**Crystals that contain titanium: locating a target density**

Given 11 crystals that contain titanium, we look for one whose density equals 8.1 g/cm³ within 0.1 g/cm³, calculating candidates one by one with CHGNet 0.3.0 in the chgnet package. The table lists the known mean atomic mass of every candidate.

| candidate | structure | mean atomic mass (u) |
|---|---|---|
| Ti5NiSi2B | Amm2 | 41 |
| Ti2Al12WMo | I4/mmm | 44 |
| HfTi2VO8 | Cmmm | 38 |
| YTiO3 | cubic perovskite | 37 |
| Hf3TiO8 | Immm | 59 |
| TiNbV2O8 | Immm | 31 |
| Ti2SnC | P6_3/mmc | 57 |
| SrTiAl2O6 | P4/mmm | 29 |
| BaSrHfTiO6 | F-43m | 55 |
| ZrTi2C3 | P-3m1 | 37 |
| TiZn4SiO8 | F-43m | 33 |

Among crystals that contain titanium, a higher mean atomic mass mostly goes with a higher density, according to earlier results. The search uses this rule.

1. Start with YTiO3. The result is 5.2 g/cm³.
2. This is too low, so a crystal with a higher mean atomic mass is tried next: Hf3TiO8, whose mean atomic mass is 59 u. It gives 8.1 g/cm³.

The condition is satisfied, and the search is complete after two runs.